Among 10 crystals of space group Pm-3m, I looked for one with a maximum zone-centre phonon frequency without LO shift of 477.4 cm⁻¹ within 7.0 cm⁻¹, calculating the maximum zone-centre phonon frequency without LO shift with PET-OMAD-S in UPET for one candidate at a time.

The volume per atom of every candidate is known from earlier calculations and is given in the following table.

| candidate | volume per atom (Å³) |
|---|---|
| InNi3N | 11.15 |
| Ta4C3N | 10.82 |
| Sc3GaSi | 23.70 |
| Sc3InO | 16.93 |
| HfIn3N4 | 12.49 |
| ScRh3B | 13.46 |
| Sc3InN | 17.21 |
| Sc3TlB | 19.82 |
| Ca3GeN | 21.47 |
| Lu3InN | 19.90 |

The choice of candidates was guided by earlier results for crystals of space group Pm-3m, in which a larger volume per atom was mostly accompanied by a lower maximum zone-centre phonon frequency without LO shift.

1. My first calculation was for ScRh3B, giving 587.8 cm⁻¹.
2. The value exceeds the target. I therefore chose a candidate with a larger volume per atom, namely Sc3TlB (19.82 Å³), and obtained 438.7 cm⁻¹.
3. A linear estimate from the last two results places the target near a volume per atom of 18.17 Å³. The nearest remaining candidate is Sc3InN, with 17.21 Å³, which gave 480.5 cm⁻¹.

This agrees with 477.4 cm⁻¹ within the tolerance, so no further candidates needed to be examined.